Among 10 crystals of space group Cm, I looked for one with a mean nearest-neighbour distance of 2.30 Å, within 0.02 Å, calculating one at a time with PET-OMat-S in UPET 0.3.1. Each candidate's mean atomic mass was known in advance:

| candidate | mean atomic mass (u) |
|---|---|
| GePbSb2TeSe4 | 107.43 |
| MgCdSe2 | 73.66 |
| Hf5PCN3 | 97.75 |
| Nb3Co6PtW3 | 106.07 |
| Al5As2P3 | 37.77 |
| SbAs3Te5Se | 106.35 |
| In2AsP | 83.88 |
| ScAl3In2N6 | 36.63 |
| YSc2In3N6 | 50.61 |
| YSc2Ga3N6 | 39.34 |

Among crystals of space group Cm, a higher mean atomic mass has mostly gone with a larger mean nearest-neighbour distance in earlier results. That steered which candidate I picked next.

ScAl3In2N6 came first and gave 1.98 Å.

Too low, so I picked MgCdSe2, whose mean atomic mass of 73.66 u is higher. Its result was 2.62 Å.

Going by a straight line through the last two results, a mean atomic mass of about 55.14 u should hit the target. That made YSc2In3N6, with 50.61 u, the next choice, and it gave 2.30 Å.

That matches the target of 2.30 Å, so the search among the crystals ended here after three runs.